### Biaxial strain in the (001) plane required for a target density in BaSrTi2O6 (Pm)

This record addresses the following question: at which biaxial strain in the (001) plane does the density of BaSrTi2O6 (Pm) reach 5.618 g/cm³, within 0.008 g/cm³? The answer is determined by calculations with PBEsol in VASP. Calculations are available only at the following settings: -1, 0, +1 and +2 %.

A first calculation at −1 % gives 5.654 g/cm³. As stretching a crystal usually lowers its density, and the value obtained so far was too high, the search continued with +1 %. The result was 5.567 g/cm³. A linear estimate from the last two results places the target near −0.2 %. The closest setting, 0 %, gives 5.617 g/cm³. As the result falls within the tolerance, the search is complete.